Among crystals of space group C2, one with the right shear modulus

One by one, 10 crystals of space group C2 can be calculated with PBEsol in the unnamed code. The question is which of them has a shear modulus of 16 GPa, within 1 GPa. The table shows the volume per atom for every candidate, taken from earlier calculations.

```
candidate	volume per atom (Å³)
Ga4Cu2P2Se3S	20.45
ZnCd2Te3	31.91
Cd2Si2AsP3	21.55
YTiTa2O8	11.22
Al2Cu2SeS3	18.80
In2Ag2TeSe3	28.63
Li2Al2TeSe3	24.40
Al2Ag2SeS3	21.45
In2Cu2Se3S	23.19
Al2Au2SeS3	20.84
```

Earlier results for crystals of space group C2 show that those with a larger volume per atom mostly have a lower shear modulus. This guides the choice of the next candidate.

1. The search starts with Al2Au2SeS3, whose shear modulus turns out to be 19 GPa.
2. The result is too high. Aiming lower, we pick a candidate with a larger volume per atom, namely Cd2Si2AsP3 with 21.55 Å³, and obtain 38 GPa.
3. Against the rule of thumb, Cd2Si2AsP3 takes us further from the target. The volume per atom is evidently not the only thing that counts, and the search continues. Since the result is too high, the search turns to In2Ag2TeSe3, whose volume per atom is larger at 28.63 Å³. Its result is 14 GPa.
4. That is too low, so the next candidate should have a smaller volume per atom: Li2Al2TeSe3, at 24.40 Å³. It gives 16 GPa.

That matches the target of 16 GPa within the tolerance, so the search ends with this crystal.